**How to search films that contain strontium for a target ionisation energy**

Our goal is a crystal with an ionisation energy of 3.19 eV, within 0.10 eV, chosen from 9 films that contain strontium. The calculations use PBE+D3(BJ) in CP2K 2026.2, and we run them for one candidate at a time. The atomic positions and cell shapes come from an earlier relaxation with PBEsol.

Here are the candidates together with their band gaps, taken from earlier calculations.

| candidate | crystal structure | film | band gap (eV) |
|---|---|---|---|
| SrCaF4(101) | P4/mmm | 12.9 Å | 6.7 |
| Sr3As4(010) | Fdd2 | 13.3 Å | 0.7 |
| SrH2(001) | – | 14 Å, H at the surface | 3.0 |
| Sr2Li2TeC(100) | Pmn2_1 | 8.2 Å | 0.3 |
| SrCa2F6(100) | I4/mmm | 5.9 Å | 5.4 |
| Sr4H7Br(001) | – | 14 Å, Br at the surface | 3.3 |
| Sr4H7F(001) | – | 14 Å, F at the surface | 3.1 |
| Sr4H7Cl(001) | – | 14 Å, Cl at the surface | 3.3 |
| BaSrBiCl(110) | P4/mmm | 13.2 Å | 0.4 |

Among films that contain strontium, a larger band gap mostly goes together with a higher ionisation energy, as earlier results show. This gives us a useful hint for choosing the next candidate.

First we take SrCa2F6(100), for which the ionisation energy is 6.34 eV.

To bring the value down, a crystal with a smaller band gap is needed. Sr3As4(010), with a band gap of 0.7 eV, gives 3.36 eV.

Joining the last two results with a straight line points to a band gap near 0.4 eV. We choose BaSrBiCl(110), whose band gap of 0.4 eV is closest, and get 3.25 eV.

We can stop here: this crystal meets the target of 3.19 eV.